Here we have 11 single layers. We want one whose minimum direct gap is 2.909 eV, give or take 0.080 eV. The runs use r2SCAN+rVV10 in VASP, one candidate at a time. Earlier calculations give the mean nearest-neighbour distance of each candidate. The table below lists them.

```
candidate   mean nearest-neighbour distance (Å)
WMo3O12                                  1.7941
ZrHfSn2S8                                2.5379
ZrNCl                                    2.3383
WTeS                                     2.5251
SnTe                                     2.9006
GaTeCl                                   2.3263
Ge2BiSbSe5                               2.8030
SnPbO2                                   2.2301
Sb4Te2Se3S                               2.8406
TiSn2Se2S4                               2.5257
Sn2SeS                                   2.6115
```

Among single layers, a larger mean nearest-neighbour distance mostly goes with a smaller minimum direct gap. Earlier results show this. It guides our choice. The first candidate is SnTe. Its minimum direct gap comes out as 0.949 eV. This lies below the target. So we move to a smaller mean nearest-neighbour distance. SnPbO2 has 2.2301 Å and gives 3.074 eV. The straight line through the last two results reaches the target at a mean nearest-neighbour distance of about 2.2822 Å, and GaTeCl (2.3263 Å) is closest among those left. It gives 2.855 eV. It is within the tolerance, so the search ends with this crystal.